Goal: find the biaxial strain in the (001) plane at which the density of Al2GaBP4 (Pm) reaches 2.89 g/cm³, within 0.01 g/cm³. Calculations with PBE in VASP 6.6.1 are used to answer this. Of all possible settings, only -2, -1, 0, +1 and +2 % can be used in a run.

Run 1, at -2 %, comes out at 2.99 g/cm³. Because stretching a crystal usually lowers its density, a value that is too high means stepping toward 0 %. Result: 2.92 g/cm³. The target should fall at about +0.9 %, going by a straight line through the last two runs. +1 % is the nearest available choice and gives 2.89 g/cm³. This meets the tolerance. Search finished.